## Search over thickness of a film with (11-20) faces for a target ionisation energy in GaP (wurtzite)

The question was at which thickness of a film with (11-20) faces the ionisation energy of GaP (wurtzite) reaches 6.113 eV, within 0.010 eV. We answered it with HSE06@PBE calculations in GPAW 26.7.0. The crystal structures had been relaxed with PBE before these calculations. The possible settings were 5.8, 7.8, 9.7 and 11.6 Å, and runs were restricted to these.

The first run, at 7.8 Å, gave 5.976 eV. Too low. With only one point the direction was unclear, so we ran a second calculation at 9.7 Å, which gave 5.908 eV. The last step went the wrong way, so the next run was at 5.8 Å, on the other side. It gave 6.112 eV. This was within the tolerance, so the search ended after three runs.